This search looked for the biaxial strain in the (111) plane at which MgTe2 (Pa-3) had a volume per atom of 28.9 Å³, within 0.1 Å³. All runs used r2SCAN in VASP 6.6.1. The available settings were -1.5, 0, +1.5 and +3 %, and no runs were made at other values.

Starting at +1.5 %, the calculation returned 30.2 Å³. The value at that point was too high. Since stretching a crystal usually gives it more volume, the next run used -1.5 %, which gave 28.9 Å³. With this result inside the tolerance, the search was complete after two runs.